Calculations with PBEsol+D3(BJ) in SIESTA are run on one candidate at a time to find which of 13 crystals of space group P3m1 has a minimum direct gap of 0.442 eV, within 0.060 eV. For each candidate, the formation energy from earlier calculations is as follows.

| candidate | formation energy (eV/atom) |
|---|---|
| Zn3TeS2 | −0.548 |
| MgZnO2 | −2.156 |
| HgCdTe2 | −0.119 |
| AlIn2As3 | −0.215 |
| Cd2HgS3 | −0.570 |
| AlIn2P3 | −0.236 |
| Zn2SeS | −0.672 |
| In4Se3S | −0.496 |
| ZnCdAsI | −0.232 |
| Mg2SeS | −1.350 |
| Mg2ZnCdO4 | −2.001 |
| Zn3Pb3Te5S | −0.122 |
| AlIn2Sb3 | −0.003 |

The choice is guided by earlier results for crystals of space group P3m1: where the formation energy is higher, the minimum direct gap is mostly smaller.

1. Candidate one is MgZnO2: 1.882 eV.
2. That is too high. The next candidate has a higher formation energy: Cd2HgS3 (−0.570 eV/atom), which gives 0.575 eV.
3. Drawing a straight line through the last two points gives a formation energy of roughly −0.409 eV/atom. Nearest among the rest is In4Se3S (−0.496 eV/atom), yielding 0.450 eV.

The search ends with this crystal, which meets the target after three runs.